We seek the biaxial strain in the (0001) plane at which AlBN2 (P3m1) has a band gap of 4.07 eV, to within 0.03 eV, and we use PW91 in VASP to find it. The geometries rest on PBE, with which we relax each crystal before the calculations reported here. Our calculations admit no settings other than -3.6, -2.4, -1.2 and 0 %.

We begin at 0 % and obtain 4.24 eV. An extreme setting starts the search, and its result exceeds the target. This leaves candidates on one side only. Among them, -2.4 % comes next and gives 3.87 eV. A linear estimate from the last two runs places the target near -1.1 %. We run at -1.2 %, the closest available setting, and obtain 4.07 eV. With this value inside the tolerance, the search stops. It takes three runs in all.